This page records a search for the biaxial strain in the (0001) plane that gives Zr2InC (P6_3/mmc) a density of 6.85 g/cm³, within 0.03 g/cm³. All runs were made with MACE-MPA-0 in MACE. The runs are restricted to -3, -1.5, 0, +1.5 and +3 %.

The first run is made at +3 %, and 6.72 g/cm³ is obtained.

It is known that stretching a crystal usually lowers its density. With the current value too low, the search was therefore moved to 0 %, which gave 6.99 g/cm³.

A straight line through the last two runs reaches the target at about +1.6 %. The nearest available setting, +1.5 %, gives 6.86 g/cm³.

With this, the target of 6.85 g/cm³ is met within the tolerance, and the search is ended.